Crystals of space group P4/mmm: locating a crystal by its volume per atom

Which of these 12 crystals of space group P4/mmm reaches a volume per atom of 11.821 Å³, to within 0.200 Å³? Candidates were calculated one by one, SevenNet-0 in SevenNet. For guidance, the known mean atomic mass of every candidate is listed below.

| candidate | mean atomic mass (u) |
|---|---|
| CoRuSi2 | 54.0 |
| Ba2RuPbO6 | 67.9 |
| NaLaTi2O6 | 35.4 |
| Al3NiRu2 | 57.0 |
| TiTaW2 | 149.1 |
| TiAlRu2 | 69.2 |
| Mn6PdRuN2 | 56.5 |
| TlPt5Si | 172.6 |
| Y2TiAlO6 | 34.9 |
| Ti2Ta2NbNi5 | 84.4 |
| HfWN2 | 97.6 |
| Ba2TiNbO6 | 51.1 |

In crystals of space group P4/mmm, the mean atomic mass and volume per atom have mostly moved together in earlier results: a higher mean atomic mass, a larger volume per atom. That is used to pick the next candidate. TiTaW2 first: 16.514 Å³. The result is too high. Ba2TiNbO6, whose mean atomic mass is 51.1 u and so lower, gives 13.794 Å³. Above target, so the next candidate has a lower mean atomic mass: Y2TiAlO6 at 34.9 u. It gives 11.090 Å³. Fitting a line through the last two results gives a mean atomic mass of roughly 39.3 u. Of the remaining crystals, NaLaTi2O6 comes closest with 35.4 u, and gives 11.969 Å³. This crystal meets the target within the tolerance. Total: four runs.